# Finding the biaxial strain in the (001) plane at which BaSrTiSnO6 (F-43m) reaches a target density

The density of BaSrTiSnO6 (F-43m) should come to 6.457 g/cm³, within 0.020 g/cm³. Calculations in UPET 0.3.1 with PET-MAD-S 1.6 show at which biaxial strain in the (001) plane this happens. Runs are possible only at -4.5, -3, -1.5 and 0 %.

The first try uses 0 % and yields 6.198 g/cm³.

The current result is too low. It is known that stretching a crystal usually lowers its density. This points to −3 %, which gives 6.457 g/cm³. This lies within the tolerance, so the search ends after two runs.